Take CoNi2IrSi4 (Pm). We change its biaxial strain in the (001) plane until the mean nearest-neighbour distance is 2.3076 Å, within 0.0020 Å. The calculations are MACE-MPA-0, done in MACE. There are runs at -3, -1.5, 0, +1.5 and +3 %. Those are the only settings we can use.

The search begins at +3 %, which gives 2.3330 Å.

The value came out too high. What we know is that stretching a crystal usually moves its atoms apart. So +1.5 % is the sensible next step. It gives 2.3245 Å.

Draw a straight line through the last two runs. It hits the target at about -1.5 %. The nearest setting we can use is -1.5 %, and it gives 2.3075 Å.

That is close enough to the target. The search took three runs.